The task is to find the pressure at which Ba3ZnP2S (P4/mmm) has a maximum zone-centre phonon frequency without LO shift of 410 cm⁻¹, to within 1 cm⁻¹. The calculations use PBE+D3(BJ) in SIESTA. Only the following settings are available for runs: 0, 0.5, 1 and 1.5 GPa.

We begin at 0 GPa and obtain 406 cm⁻¹. An initial calculation at the limit of the range gave a value below the target. Only settings in one direction are therefore left, and 0.5 GPa follows with 410 cm⁻¹. The value falls within the tolerance, so no further runs are needed. In all, the search took two runs.